Among 15 crystals that contain silicon, one with a minimum direct gap of 2.53 eV, within 0.10 eV, was sought. The minimum direct gap was calculated for one candidate at a time with CP2K at the optB88-vdW level. The geometries used were obtained from a preceding relaxation with PBEsol.

The following table lists the candidates together with their known mean atomic mass.

```json
[
  {"candidate": "Si4Sn", "structure": "R3m", "mean atomic mass (u)": 46},
  {"candidate": "TiSi5C6", "structure": "P3m1", "mean atomic mass (u)": 22},
  {"candidate": "Ru2SiGe", "structure": "P2_1", "mean atomic mass (u)": 76},
  {"candidate": "SiC", "structure": "P3m1", "mean atomic mass (u)": 20},
  {"candidate": "SiGe", "structure": "C2/m", "mean atomic mass (u)": 50},
  {"candidate": "MgSiN2", "structure": "R3m", "mean atomic mass (u)": 20},
  {"candidate": "In2Si2O7", "structure": "C2/m", "mean atomic mass (u)": 36},
  {"candidate": "Si4SnC5", "structure": "Cm", "mean atomic mass (u)": 29},
  {"candidate": "Si4GeC5", "structure": "P3m1", "mean atomic mass (u)": 25},
  {"candidate": "HfSi4C5", "structure": "P3m1", "mean atomic mass (u)": 35},
  {"candidate": "KAlSiO4", "structure": "P6_3", "mean atomic mass (u)": 23},
  {"candidate": "SiGe", "structure": "Cc", "mean atomic mass (u)": 50},
  {"candidate": "SiGeN2O", "structure": "Cc", "mean atomic mass (u)": 29},
  {"candidate": "TiSiC2", "structure": "R3m", "mean atomic mass (u)": 25},
  {"candidate": "RuSi", "structure": "P2_13", "mean atomic mass (u)": 65}
]
```

Earlier results for crystals that contain silicon show that those with a higher mean atomic mass mostly have a smaller minimum direct gap. This is used to guide the choice of candidates.

TiSi5C6 was calculated first, yielding a minimum direct gap of 1.25 eV.

Since the last result was too low, a candidate with a lower mean atomic mass was taken. For SiC (20 u), 2.54 eV was obtained.

This crystal is therefore the one that was sought, and the search is ended.